For BeO (P4_2/mnm), the minimum optical phonon frequency is to be brought to 195.28 cm⁻¹ within 1.00 cm⁻¹ by choosing the strain along [100] under uniaxial stress. Runs use r2SCAN in the unnamed code. Runs are possible only at 0, +1.5, +3 and +4.5 %.

A first run is made at 0 %. It gives 188.86 cm⁻¹. Since the first run sat at the edge of the available settings and its value was too low, the remaining settings all lie on one side. Of these, +3 % is tried next and gives 197.88 cm⁻¹. A straight line through the two latest points meets the target at roughly +2.1 %. Next is +1.5 %, the nearest available, giving 192.37 cm⁻¹. The search ends without a match. +1.5 % and +3 % are neighbours among the available settings, and their results bracket 195.28 cm⁻¹, yet both fall outside the tolerance. The closer one is +3 %, with 197.88 cm⁻¹. Linear interpolation puts the target at about +2.3 %.